Adjusting biaxial strain in the (001) plane to reach a target strain normal to the plane for Sc2GeTe2Se2 (I-4m2)

Question: at which biaxial strain in the (001) plane does the strain normal to the plane of Sc2GeTe2Se2 (I-4m2) reach -0.20 %, within 0.04 %? Answered with PBE calculations in GPAW. Only the settings -1.6, -0.8, +0.8 and +1.6 % are open for runs.

Starting at +1.6 %, the result is -0.35 %.

The value so far is too low. Since a crystal that is stretched in a plane usually gets thinner across it, the next setting is -0.8 %, which gives 0.18 %.

On a straight line through the last two runs, the target falls at about +0.92 %. The run at +0.8 %, closest to that, gives -0.18 %.

That lies close enough to the target of -0.20 %, and the search stops here after three runs.